A crystal with a mean nearest-neighbour distance of 2.464 Å, within a tolerance of 0.020 Å, is sought among 10 crystals that contain cobalt. Calculations are performed one crystal at a time, with MACE-MPA-0 in MACE.

The mean atomic mass of each candidate is already known and is listed below.

```
candidate    structure  mean atomic mass (u)
FeCo3             C2/c                  58.2
MnCoNi2            R3m                  57.8
MnCoSeC         Pmn2_1                  51.2
Co4SnP           P-6m2                  64.2
CoNi7Si4         P-3m1                  48.5
TaAlCoRh          P4mm                  92.4
FeCo2Ni3Pd2         Pm                  70.3
ZrCo2Sn2        I4/mmm                  89.3
CoNi2O4         spinel                  34.3
Zr4CoCu           I422                  81.2
```

Among crystals that contain cobalt, a higher mean atomic mass has mostly been found together with a larger mean nearest-neighbour distance in earlier results, and the search is guided accordingly.

The search begins with CoNi7Si4, giving 2.331 Å.

To bring the value up, the next pick had a higher mean atomic mass. It was FeCo3, whose mean atomic mass was 58.2 u, and the result was 2.475 Å.

The target is met by FeCo3, at 2.475 Å. The search required two runs.